## Which biaxial strain in the (0001) plane gives ZnTe (P6_422) the minimum direct gap we want?

We want to know at which biaxial strain in the (0001) plane the minimum direct gap of ZnTe (P6_422) comes to 0.97 eV, allowing 0.02 eV either way. HSE06@PBE calculations in GPAW will tell us. For the geometry, we used structures that had already been relaxed with PBEsol. The settings you can choose from are 0, +0.75, +1.5 and +2.25 %, and nothing in between can be run.

The first run, at +2.25 %, gives 0.84 eV. With +1.5 %, the next run gives 0.98 eV. This is the only direction left, because the first run used the last setting at one end of the range and its value was too low.

The target is reached at +1.5 %, with 0.98 eV. In total, two runs were made. By interpolation, the setting for exactly 0.97 eV is about +1.554 %.